### Target strain normal to the plane of Mo6PbS8 (R-3): search over biaxial strain in the (0001) plane

Which biaxial strain in the (0001) plane gives Mo6PbS8 (R-3) a strain normal to the plane of -0.6 %, within 0.1 %? This is determined with SevenNet-0 in SevenNet 0.13.0. Calculations can be run at -3, -1.5, +1.5 and +3 % only.

The search starts at +3 %, with a result of -1.2 %. The current value is too low. It is known that a crystal that is stretched in a plane usually gets thinner across it. The next setting is therefore +1.5 %, giving -0.7 %. That is close enough to the target, so the search stops here.